### Which of the films with (111) faces has the ionisation energy we want

Let's search 10 films with (111) faces for one whose ionisation energy comes to 5.336 eV, within 0.100 eV, calculating one candidate at a time with PBEsol in GPAW 26.7.0. The table below lists the band gap of each candidate, known from earlier calculations.

| candidate | crystal structure | film | band gap (eV) |
|---|---|---|---|
| K2Na4S3(111) | – | 11 Å, K at the surface | 1.5 |
| Na2S(111) | – | 11 Å, Na at the surface | 2.4 |
| Mg2OsH6(111) | Fm-3m | 11.5 Å | 3.2 |
| Rb2TiCl6(111) | Fm-3m | 17.1 Å | 2.2 |
| Mg2Sn(111) | antifluorite | 15.6 Å | 0.2 |
| Cs2GeCl6(111) | Fm-3m | 17.7 Å | 2.2 |
| CaBrCl(111) | – | 8 Å, Br at the surface | 4.9 |
| Si(111) | diamond | 12.5 Å, H-capped | 0.9 |
| Na2O(111) | antifluorite | 12.8 Å | 1.7 |
| Cs2TiCl6(111) | Fm-3m | 17.6 Å | 2.3 |

Here is what guides the choice: among films with (111) faces, a larger band gap mostly goes with a higher ionisation energy, going by earlier results.

1. Starting with Na2S(111), we get an ionisation energy of 4.068 eV.
2. Below the target. Next is Mg2OsH6(111), whose band gap is larger at 3.2 eV, giving 5.207 eV.
3. This undershoots. The search turns to CaBrCl(111), whose band gap is larger at 4.9 eV. The result is 7.411 eV.

So this is where the search ends up after three runs. From the results so far and the rule we used to steer it, the crystal we want should have a band gap between 3.2 eV and 4.9 eV, with 5.336 eV as the goal. None of the candidates we haven't tried yet falls inside that range. The closest result was for Mg2OsH6(111), at 5.207 eV.